## Which of the phosphorus-doped crystals has the wanted substitution energy

This search looks among 9 phosphorus-doped crystals for one with a substitution energy of 1.37 eV, within 0.08 eV. Candidates are calculated one by one with PET-MAD-S 1.6 in UPET.

Earlier calculations report the change in volume per atom for all candidates. The values are collected in the following table.

\begin{tabular}{lrrr}
\hline
candidate & crystal structure & defect & change in volume (\%) \\
\hline
Ti2CO & R-3m & P-doped, cell of 28 atoms & 3.84 \\
Si4Ge3C & P-43m & P-doped, cell of 32 atoms & 1.31 \\
Si5Ge9 & R3m & P-doped, cell of 42 atoms & -0.29 \\
Nb2GaC & P6\_3/mmc & P-doped, cell of 32 atoms & 2.71 \\
Si8Ge3Sn & P3m1 & P-doped, cell of 36 atoms & -0.13 \\
HfTiNbN3 & Imm2 & P-doped, cell of 30 atoms & 3.66 \\
SiSn & Cm & P-doped, cell of 32 atoms & 0.10 \\
HfTiCN & R3m & P-doped, cell of 28 atoms & 3.31 \\
NbSi4C5 & Imm2 & P-doped, cell of 50 atoms & 2.18 \\
\hline
\end{tabular}

Earlier results for phosphorus-doped crystals show a trend. Those with a larger change in volume per atom mostly have a higher substitution energy. We use this to guide the choice.

We start with P-doped Si4Ge3C, which gives 0.29 eV.

The value falls short of the target. P-doped Nb2GaC, whose change in volume per atom is larger at 2.71 %, is calculated next. It gives 1.19 eV.

Joining the last two results by a straight line points to a change in volume per atom near 2.99 %. P-doped HfTiCN is nearest among those left, with 3.31 %, and gives 1.34 eV.

This is the crystal we were looking for. No more candidates are needed.